# Matching a target electron affinity among films with (11-20) faces

Here we search 8 films with (11-20) faces for an electron affinity of 3.678 eV, to within 0.040 eV. Each candidate is calculated in turn with rSCAN, using VASP 6.6.1. For the record, PBE was used to relax the crystal structures before these values were calculated. Earlier calculations already give the band gap of each candidate:

```
candidate,crystal structure,film,band gap (eV)
Ge2SnTe2Se(11-20),P3m1,4.2 Å,0.972
AlP(11-20),wurtzite,3.9 Å,2.530
ZnBeO2(11-20),P3m1,7.4 Å,2.929
In6BiSb3As2(11-20),–,"7 Å, As at the surface",0.526
ZnGeN2(11-20),R3m,9.7 Å,0.408
GaAgSbCl(11-20),R3m,8.7 Å,1.696
Al5As2P3(11-20),R3m,7.9 Å,1.588
SrMg2N2(11-20),P-3m1,3.6 Å,0.707
```

Previous results for films with (11-20) faces point to a simple pattern. Where the band gap is larger, the electron affinity is mostly smaller, and the search follows that.

First up is In6BiSb3As2(11-20), which gives 4.435 eV. Above target. Next is GaAgSbCl(11-20), chosen for its larger band gap (1.696 eV), and it gives 3.777 eV. That is too high, so a crystal with a larger band gap is next: AlP(11-20), whose band gap is 2.530 eV. It gives 3.740 eV. Too high, so the next pick has a larger band gap. That is ZnBeO2(11-20), at 2.929 eV, and it comes out at 3.388 eV. The search ends without a match. Based on the results so far and the rule guiding the search, the wanted crystal should have a band gap between 2.530 eV and 2.929 eV, but none of the untried candidates falls in that range. The closest result was AlP(11-20)'s, at 3.740 eV. This took four runs in total.